## Which of the crystals that contain manganese reaches the target density

Which of 12 crystals that contain manganese reaches a density of 5.5 g/cm³ within 0.3 g/cm³? We answer this by calculating each candidate in turn with MACE-MPA-0 in MACE. For every candidate, we know the mean atomic mass in advance, as the table shows.

```
candidate,mean atomic mass (u)
MnNiS2 (R-3m),44
MnCd3Se4 (Pmm2),89
V2MnCo (P4/mmm),54
MnFe2Ni7Ru2 (Pmmm),65
BaMn2Sb2 (I4/mmm),98
LiMnPO4 (Pnma),22
Mn3Cu3Sn2 (Amm2),74
Mn2FeNi12Pt (Pmmm),67
Mn2InAu (P4/mmm),105
MnFeC2O6 (R-3),23
MnGaFe (P6_3/mmc),60
Mn2Au3Ir3 (P-4m2),160
```

Among crystals that contain manganese, a higher mean atomic mass mostly goes with a higher density, according to earlier results. The search uses this to pick the next candidate.

For Mn2FeNi12Pt, the first candidate, we obtain a density of 9.6 g/cm³. Since the value lies above the target, we choose a lower mean atomic mass and calculate MnFeC2O6 (23 u), which gives 3.6 g/cm³. From a linear estimate, the target lies at a mean atomic mass of about 37 u. Among the candidates left, MnNiS2 is closest with 44 u, giving 5.0 g/cm³. A linear estimate from the last two results suggests a mean atomic mass of about 52 u. Among those left, V2MnCo is nearest, at 54 u. Its result is 7.5 g/cm³. The search rule, applied to the results so far, puts the mean atomic mass of the wanted crystal between 44 u and 54 u. No remaining candidate has a mean atomic mass in that window, so the screening stops here. The nearest value comes from MnNiS2, with 5.0 g/cm³.